**Selection of a crystal by maximum zone-centre phonon frequency without LO shift from crystals of four elements**

Among 9 crystals of four elements, a crystal with a maximum zone-centre phonon frequency without LO shift of 357 cm⁻¹, within 7 cm⁻¹, was sought by calculating the maximum zone-centre phonon frequency without LO shift of one candidate after another with r2SCAN+D3(BJ) in the unnamed code.

The table below lists the candidates together with their mean nearest-neighbour distance, taken from earlier calculations.

| candidate | mean nearest-neighbour distance (Å) |
|---|---|
| SrPtTeO6 (P312) | 2.013 |
| LuYIn2O6 (Imm2) | 2.123 |
| La2MgTiO6 (R-3) | 2.049 |
| AlInCu2O4 (P-3m1) | 1.891 |
| La2MgSiO6 (R-3) | 1.957 |
| NaScZn4N4 (P2/m) | 2.062 |
| BaSrTi2O6 (P4mm) | 2.078 |
| Zn2SiGeSe6 (R3) | 2.398 |
| H4CSN2 (Pnma) | 1.141 |

Among crystals of four elements, a larger mean nearest-neighbour distance has in earlier results mostly gone with a lower maximum zone-centre phonon frequency without LO shift, which served as a guide in choosing the next candidate.

The initial candidate, La2MgSiO6, has a calculated maximum zone-centre phonon frequency without LO shift of 785 cm⁻¹. The value being too high, the search turns to BaSrTi2O6, which has a larger mean nearest-neighbour distance (2.078 Å). Its calculated value is 775 cm⁻¹. Too high a value calls for a larger mean nearest-neighbour distance, so LuYIn2O6, with 2.123 Å, follows and gives 665 cm⁻¹. Since the value exceeds the target, the next candidate is Zn2SiGeSe6, whose mean nearest-neighbour distance is larger at 2.398 Å. Its result is 361 cm⁻¹. This crystal is therefore the one that was sought, and the search ended there.